Which of 10 crystals of space group Pnma has a minimum direct gap of 2.072 eV, give or take 0.200 eV? To answer this, we calculate the minimum direct gap of one candidate after another, using r2SCAN+D3(BJ) in the unnamed code.

Below you find the mean atomic mass of each candidate, taken as known before the search starts.

```
candidate,mean atomic mass (u)
LaScO3,46.37
CO,14.00
CS2,25.38
In2Se3,93.31
SeC,45.49
Ba2SiO4,52.39
BiSeBr,122.62
H4CSN2,9.51
NaCdSb,85.72
HgO,108.29
```

The choice of candidates is guided by earlier results for crystals of space group Pnma, in which a higher mean atomic mass mostly comes with a smaller minimum direct gap. We start with Ba2SiO4, whose minimum direct gap comes out as 5.443 eV. Too high. A crystal with a higher mean atomic mass should bring us closer, so we try BiSeBr with 122.62 u, which gives 1.997 eV. This crystal is therefore the one we were looking for, and the search ends here.